The volume per atom of GeSn2Te4 (C2/m) should come to 29.02 Å³ (tolerance 0.30 Å³). The share of Te replaced by Se is varied, and each setting is calculated with LDA in CP2K 2026.2. Runs can be done only at 0, 25, 50, 75 and 100 %.

The first setting tried is 100 %, which gives 24.75 Å³. First run used the outermost setting, and the value was too low. That leaves settings on one side only. Next: 50 %, which gives 26.92 Å³. Drawing a straight line through the two latest results points to roughly 2 %. At 0 %, the nearest setting, the value is 29.87 Å³. A straight line through the last two runs reaches the target at about 14 %. The nearest available setting is 25 %, which gives 28.84 Å³. This meets the target of 29.02 Å³. Search ends.